## Choosing one of the crystals of two elements by its band gap

My aim was to find a crystal among 8 crystals of two elements with a band gap of 1.914 eV, allowing a deviation of 0.100 eV. Each candidate was calculated separately with HSE12s in VASP. The atomic positions and cell shapes come from a relaxation that I had done before with HSE06+D3. Since the mean atomic mass was already available for all candidates, I collected it in this table.

```
candidate	mean atomic mass (u)
SO2 (Aea2)	21
SbSe2 (C2/m)	93
GeS2 (P2_1/c)	46
InSe (P-6m2)	97
SnS2 (R-3m)	61
SiS2 (CdI2 type)	31
GeSe2 (P2_1/c)	77
SiSe2 (CdI2 type)	62
```

Earlier results for crystals of two elements show that those with a higher mean atomic mass mostly have a smaller band gap. I used this to guide my choice.

The first candidate I calculated was GeS2, and its band gap came out as 3.753 eV. To bring the result down, I went to GeSe2, which has a higher mean atomic mass (77 u). Its result was 2.485 eV. A straight line through the last two results puts the target at a mean atomic mass of about 91 u. Of the candidates left, SbSe2 (93 u) comes nearest, and it gave 1.242 eV. In the end, the search gave no crystal in the range I needed. My results and the search rule placed the wanted mean atomic mass between 77 u and 93 u, and none of the candidates still open to me has a value there. The nearest result I obtained belongs to GeSe2, with 2.485 eV.